Calculations with rigid-ion Morse in LAMMPS 22 Jul 2025 serve to locate the biaxial strain in the (001) plane at which Zn2SiO4 (I-42d) reaches a strain normal to the plane of 1.0 %, within 0.2 %. The available settings were limited to -1.5, -0.75, +0.75 and +1.5 %.

The first run, at +1.5 %, gives -2.0 %.
With the value too low, the choice of the next setting follows from the fact that a crystal that is stretched in a plane usually gets thinner across it. It is -0.75 %, with a result of 1.0 %.
That result lies close enough to 1.0 %, so no further run is needed.